Volume per atom of YbWSnO6 (P4mm) as a function of pressure

At what pressure does the volume per atom of YbWSnO6 (P4mm) reach 13.29 Å³, within 0.03 Å³? Calculations with PBEsol in VASP 6.6.1 are used to answer this. The available settings are limited to 0, 3, 6 and 9 GPa.

A first calculation at 3 GPa gives 13.08 Å³. The value so far is too low. Since pressure lowers the volume per atom, the next setting is 0 GPa, which gives 13.29 Å³. With this result inside the tolerance, the search is complete after two runs.